Target: an ionisation energy of 1.7 eV, within 0.1 eV, among 14 films with (11-20) faces that contain sulfur. Each candidate is calculated in turn with PBE in GPAW 26.7.0.

Each candidate's band gap, as obtained in earlier calculations, is given in the table.

```
candidate         crystal structure   film  band gap (eV)
MgCd2SeS2(11-20)               P3m1  8.4 Å            2.0
CdHg2S3(11-20)                 P3m1  6.3 Å            1.1
NaBiS2(11-20)                  R-3m  8.1 Å            1.9
NaLiAl2S4(11-20)               P3m1  5.8 Å            1.9
Mg2ZnTe2S(11-20)               P3m1  8.7 Å            2.0
GeSnTeS(11-20)                  R3m  4.2 Å            1.1
K2Ge2CS(11-20)                 P3m1  7.0 Å            0.4
GaAuTeS(11-20)                  R3m  6.4 Å            0.5
CdPbSeS(11-20)                  R3m  8.3 Å            1.4
CdHgTeS(11-20)                  R3m  4.4 Å            1.7
CdZnS2(11-20)                   R3m  4.0 Å            2.4
SnPbSeS(11-20)                  R3m  4.3 Å            1.4
InAgS2(11-20)                  R-3m  3.8 Å            2.7
Zn2SeS(11-20)                  P3m1  9.9 Å            2.1
```

The choice is guided by earlier results for films with (11-20) faces that contain sulfur: where the band gap is larger, the ionisation energy is mostly higher as well. The ionisation energy of Zn2SeS(11-20), the first candidate, comes out as 5.9 eV. To lower the result, K2Ge2CS(11-20) is chosen for its smaller band gap of 0.4 eV. It gives 1.7 eV. This is within tolerance of the target, 1.7 eV, so this crystal is the one sought. The search took two runs.